The target was a volume per atom of 23.25 Å³, within 0.02 Å³, for NbCl3O (P-42_1m), to be reached by choosing the strain along [100] under uniaxial stress. The calculations were done with rev-vdW-DF2 in CP2K. Only 0, +1.2, +2.4 and +3.6 % were available as settings for the runs.

A first run was made at 0 %, giving 23.13 Å³. The last value was too low. The next setting, +1.2 %, was taken from the side indicated by the fact that stretching a crystal usually gives it more volume, and the run gave 23.26 Å³. That value was close enough to 23.25 Å³, and the search stopped there, having taken two runs. Interpolated between the runs, the setting for exactly 23.25 Å³ was about +1.11 %.